At which biaxial strain in the (010) plane does the volume per atom of Li2GeO3 (Cmc2_1) reach 11.10 Å³, within 0.02 Å³? We answer this with rigid-ion Morse calculations in LAMMPS 22 Jul 2025. The available runs cover -0.5, 0, +0.5 and +1 % and no other settings.

A first run at 0 % returns 11.00 Å³. Because stretching a crystal usually gives it more volume, a result that is too low points to +1 % as the next setting. That run gives 11.15 Å³. A straight line through the last two runs reaches the target at about +0.67 %. The nearest available setting is +0.5 %, which gives 11.07 Å³. Between +0.5 % and +1 % there is no further setting, and the target of 11.10 Å³ sits between their results. Neither is within the tolerance. The search reports +0.5 % as the closest, at 11.07 Å³, and estimates by a straight line that the target lies near +0.69 %.